## Selection from crystals of two elements by minimum direct gap

Among 10 crystals of two elements, the aim is a minimum direct gap of 2.457 eV (tolerance 0.100 eV). Candidates are calculated one by one using LDA in GPAW 26.7.0. These calculations start from structures relaxed with r2SCAN.

Each candidate's mean atomic mass, known in advance, is given in the table.

```
candidate,mean atomic mass (u)
ZrO2 (Pca2_1),41.1
ZnS (zinc blende),48.7
Ag2Se (Cmcm),98.2
TiO2 (Pbcn),26.6
MgS (wurtzite),28.2
MgTe (NiAs type),76.0
Si7Sn (I-42m),39.4
AlAs (Pa-3),51.0
HgSe (P3_121),139.8
Si2Ge (P3m1),42.9
```

Earlier results for crystals of two elements show that a higher mean atomic mass mostly goes with a smaller minimum direct gap, which guides the choice of candidates. We start with AlAs, which gives 0.308 eV. This is too low, so a crystal with a lower mean atomic mass follows: MgS, with 28.2 u. It gives 3.207 eV. Drawing a straight line through the last two results suggests a mean atomic mass near 34.1 u. The nearest remaining candidate is Si7Sn (39.4 u), giving 0.531 eV. The search ends without a match. The results so far and the guiding rule place the wanted crystal at a mean atomic mass between 28.2 u and 39.4 u, yet no untried candidate lies in that interval. The closest result, 3.207 eV, belongs to MgS.